### Sr2ZrHfO6 (I4/m): solving for the biaxial strain in the (001) plane that yields a given band gap

This search looks for the biaxial strain in the (001) plane that brings the band gap of Sr2ZrHfO6 (I4/m) to 3.821 eV within 0.005 eV, using VASP with PBE. The settings available for a run are -1.5, -1, -0.5 and 0 %, and nothing in between.

The first run, at -1 %, gives 3.885 eV. This is too high. To find out which way the value moves, we make a second run at 0 % and get 3.823 eV. This is within the tolerance of the target, so the search stops here.